Calculations with PBE, run in VASP 6.6.1, are used to find the biaxial strain in the (001) plane that gives ZrHf3Si4 (Pm) an in-plane stress of −3.46 GPa within 0.70 GPa. Calculations are possible at -2.4, -1.2, +1.2 and +2.4 % and at no other settings.

The initial run at −2.4 % gives a value of −7.07 GPa.
The value obtained is too low. Physically, more stretching needs more tensile stress. The search accordingly proceeds to +1.2 %, with a result of 3.18 GPa.
From a straight line through the last two points, about −1.1 % is expected to meet the target. The nearest setting is −1.2 %, and it gives −3.43 GPa.
The target is −3.46 GPa, and this result falls within the tolerance. The search ends after three runs.

The table below records each run in the order performed.

```
strain (%)  in-plane stress (GPa)
−2.4                        −7.07
1.2                          3.18
−1.2                        −3.43
```